We search 10 crystals that contain barium for a minimum direct gap of 5.16 eV, within 0.20 eV. Each candidate is calculated in turn with PBE0@PBE in GPAW 26.7.0. The crystal structures had been relaxed with r2SCAN before these calculations.

The table below gives the known mean atomic mass of each candidate.

```
candidate           mean atomic mass (u)
Ba3Sn2 (P4_32_12)                    130
BaSrCd4As4 (P-3m1)                    97
Ba2YInSe5 (Cmc2_1)                    97
BaMgCl2F2 (Cm)                        45
BaCdAsF (P4/nmm)                      86
BaCl2 (Pnma)                          69
BaZrAl2O6 (R32)                       38
BaAl2SnO6 (I-42m)                     41
BaS (rock salt)                       85
BaSrZr2O6 (Imm2)                      50
```

For crystals that contain barium, a higher mean atomic mass mostly goes with a smaller minimum direct gap. The search uses this trend to pick candidates.

The first candidate is BaCdAsF. Its minimum direct gap comes out at 2.35 eV. This is too low. So a crystal with a lower mean atomic mass is next: BaMgCl2F2, with a mean atomic mass of 45 u. It gives 7.35 eV. The last two results define a straight line. It meets the target at a mean atomic mass of about 63 u. BaCl2, at 69 u, is nearest among those left. It yields 7.14 eV. This is too high. So a crystal with a higher mean atomic mass is next: BaS, with a mean atomic mass of 85 u. It gives 3.97 eV. No crystal was found. The window for the mean atomic mass was 69 u to 85 u. This window follows from the data and from the rule behind the search. None of the untried candidates falls inside it. The closest result was 3.97 eV, for BaS.